Which of 11 crystals of space group Pbcn that contain oxygen has a minimum direct gap of 3.093 eV, within 0.100 eV? We calculate the minimum direct gap for one candidate at a time, with PBEsol in the unnamed code.

Each candidate's formation energy is known from earlier calculations and is shown below.

| candidate | formation energy (eV/atom) |
|---|---|
| ZnSe2O5 | -0.9966 |
| Ga2O3 | -1.8762 |
| In2O3 | -1.6101 |
| SiO2 | -2.7317 |
| NbAlO4 | -2.8754 |
| ZnS2O5 | -1.2146 |
| HfO2 | -3.5251 |
| Y2O3 | -3.5909 |
| ZnTe2O5 | -1.1588 |
| TaAlO4 | -2.9958 |
| Al2O3 | -3.0127 |

We can use a trend from earlier results: in crystals of space group Pbcn that contain oxygen, a higher formation energy usually comes with a smaller minimum direct gap.

1. First comes Al2O3: 5.496 eV.
2. Too high. We pick a crystal with a higher formation energy, ZnS2O5 (-1.2146 eV/atom), and get 3.340 eV.
3. Draw a straight line through the last two results: it reaches the target at a formation energy of about -1.0086 eV/atom. Among those left, ZnSe2O5 with -0.9966 eV/atom is nearest. Its result is 3.058 eV.

This crystal meets the target within the tolerance, and the search ends after three runs.